This search looks for the pressure at which CuO (P4_2/mmc) has a mean nearest-neighbour distance of 1.962 Å, within 0.002 Å. Each run uses RPBE in SIESTA 5.4.2. Runs are available only at 0, 2, 4, 6 and 8 GPa.

The search starts at 4 GPa. The result is 1.969 Å. So far the result is too high. Because pressure usually brings the atoms closer together, the search moved to 6 GPa. That run gave 1.961 Å. This is within the tolerance of the target, so the search stops.